Matching a set Young's modulus within crystals that contain zinc

This entry identifies which of 9 crystals that contain zinc has a Young's modulus of 126.1 GPa, within 5.0 GPa. It calculates the Young's modulus for one candidate at a time with PBE in the unnamed plane-wave code. For each candidate, the mean nearest-neighbour distance is already known from earlier calculations:

| candidate | structure | mean nearest-neighbour distance (Å) |
|---|---|---|
| Zn6Te3SeS2 | P31m | 2.4615 |
| MgZnGe4O10 | Amm2 | 1.8858 |
| MgZnO2 | R-3m | 2.1354 |
| Zn4Cd3HgSe8 | R3m | 2.5339 |
| MgZn2HgTe4 | P-4m2 | 2.7301 |
| MgZnSe2 | R3m | 2.5103 |
| ZnCd2Sb2P4 | P-42m | 2.6099 |
| ZnHgTeS | P-4m2 | 2.5625 |
| Mg3ZnHg2S6 | P3m1 | 2.4644 |

Among crystals that contain zinc, a larger mean nearest-neighbour distance mostly goes with a lower Young's modulus, according to earlier results. The search uses this to choose candidates.

A calculation for Zn4Cd3HgSe8, the first candidate, gives a Young's modulus of 51.1 GPa. The result falls short of the target. The search moves to a smaller mean nearest-neighbour distance and takes MgZnO2 (2.1354 Å), which gives 193.5 GPa. Too high. A candidate with a larger mean nearest-neighbour distance follows, namely Zn6Te3SeS2 at 2.4615 Å, and yields 63.8 GPa. The search ends without a match. The results so far and the rule that guides the search place the wanted crystal at a mean nearest-neighbour distance between 2.1354 Å and 2.4615 Å, but no untried candidate falls in that range. The closest result belongs to Zn6Te3SeS2, at 63.8 GPa.